**Search over biaxial strain in its plane for a target film height of Bi2TeSe2 (single layer)**

The question was at which biaxial strain in its plane the film height of Bi2TeSe2 (single layer) reached 7.25 Å, within 0.01 Å. I answered it with calculations using PBE in Quantum ESPRESSO 7.5. The calculations could only be run at -1.5, -0.75, 0, +0.75 and +1.5 %.

The starting point was 0 %, and the run there gave 7.31 Å. This was too high. With only one result I could not tell which way to move, so the second run was at +1.5 %, giving 7.19 Å. Drawing a straight line through the last two results put the target at roughly +0.75 %, so I ran the closest available setting, +0.75 %. It gave 7.25 Å. The result was within the tolerance, which ended the search after three runs.